This search concerns Pt8Bi2Te (P4/mmm): which pressure gives a lattice parameter a of 3.969 Å, within 0.001 Å? Each run is a PBEsol calculation in VASP. We can only run the calculations at 0, 1.5, 3 and 4.5 GPa.

Run one is at 1.5 GPa. It gives 3.960 Å. So far the result is too low. We know that pressure usually shortens the lattice parameters, so the next run uses 0 GPa. It gives 3.969 Å. That result is close enough to the target of 3.969 Å, and we stop after two runs.